Goal: find the biaxial strain in the (010) plane at which the density of CuPd5As2P2 (Fmm2) reaches 7.78 g/cm³, within 0.01 g/cm³. Calculated with PBEsol in VASP 6.6.1. Settings are limited to -2.4, -1.2, 0, +1.2 and +2.4 %. Other values cannot be run.

At 0 % the value is 7.70 g/cm³. The result is too low. From physics, stretching a crystal usually lowers its density. So the search goes to −1.2 %. It gives 7.78 g/cm³. The result is within the tolerance. The search is finished after two runs.